Matching a set volume per atom within a group of crystals that contain niobium

Which of 13 crystals that contain niobium has a volume per atom of 12.0 Å³, within 0.2 Å³? The volume per atom is calculated for one candidate at a time, with HSE06 in the unnamed code.

The mean atomic mass of each candidate is already known. It is listed below.

```json
[
  {"candidate": "ZrNb2WN4", "structure": "P3m1", "mean atomic mass (u)": 65},
  {"candidate": "NbV3", "structure": "P4/mmm", "mean atomic mass (u)": 61},
  {"candidate": "TaNbMo2As8", "structure": "Pm", "mean atomic mass (u)": 89},
  {"candidate": "TaNbIn2O8", "structure": "P2", "mean atomic mass (u)": 53},
  {"candidate": "Nb5Se4", "structure": "I4/m", "mean atomic mass (u)": 87},
  {"candidate": "TiTaNb2C4", "structure": "P3m1", "mean atomic mass (u)": 58},
  {"candidate": "NbC", "structure": "WC type", "mean atomic mass (u)": 52},
  {"candidate": "NbV2C", "structure": "Cmcm", "mean atomic mass (u)": 52},
  {"candidate": "Ti7NbC4", "structure": "R3m", "mean atomic mass (u)": 40},
  {"candidate": "NbBiO4", "structure": "I4_1/a", "mean atomic mass (u)": 61},
  {"candidate": "Ba2LaNbO6", "structure": "C2/m", "mean atomic mass (u)": 60},
  {"candidate": "NbTlO4", "structure": "P2/c", "mean atomic mass (u)": 60},
  {"candidate": "TaNbMo4", "structure": "Cmmm", "mean atomic mass (u)": 110}
]
```

In crystals that contain niobium, the mean atomic mass and the volume per atom mostly rise together, as earlier results show. Those with a higher mean atomic mass thus tend to have a larger volume per atom. This guided the search.

1. The search begins with NbTlO4, which gives 12.7 Å³.
2. This lies above the target. A lower mean atomic mass is needed. TaNbIn2O8 has 53 u and gives 12.0 Å³.

This crystal is the one sought. The search needed two runs in total.